Selecting one of the crystals that contain zinc by its band gap

We search 9 crystals that contain zinc for a band gap of 0.72 eV within 0.10 eV. The band gap of each candidate is calculated separately with rSCAN in GPAW. Structure relaxation had been done separately with r2SCAN. For all candidates, the mean atomic mass is known in advance, as listed below.

| candidate | mean atomic mass (u) |
|---|---|
| ZnF2 (fluorite) | 34.46 |
| HfTaZnPt (P4mm) | 154.97 |
| ZnCuAgSnS4 (I-4) | 60.47 |
| Zn2BiBr (R-3m) | 104.91 |
| ZnS (zinc blende) | 48.72 |
| ScZn4AlO7 (P6_3/mmc) | 34.27 |
| ZnCuAgSiS4 (I-4) | 49.14 |
| TaZn3 (Cu3Au type) | 94.27 |
| Mg3ZnO4 (P-6m2) | 25.29 |

For crystals that contain zinc, earlier results link the mean atomic mass to the band gap. Those with a higher mean atomic mass mostly have a smaller band gap. The search makes use of this trend.

The first calculation, for ScZn4AlO7, gives 2.41 eV.

Since the value is too high, TaZn3 is taken next for its higher mean atomic mass of 94.27 u. The result is 0.00 eV.

This result is too low, so the next candidate should have a lower mean atomic mass. It is ZnCuAgSnS4, with a mean atomic mass of 60.47 u, and gives 0.32 eV.

The value lies below the target. The next choice is ZnCuAgSiS4, with a lower mean atomic mass of 49.14 u. It gives 1.51 eV.

The search ended without a match after four runs. Based on the results so far and the search rule, the sought crystal should have a mean atomic mass between 49.14 u and 60.47 u. None of the untried candidates falls in this range. The closest result was that of ZnCuAgSnS4, with 0.32 eV.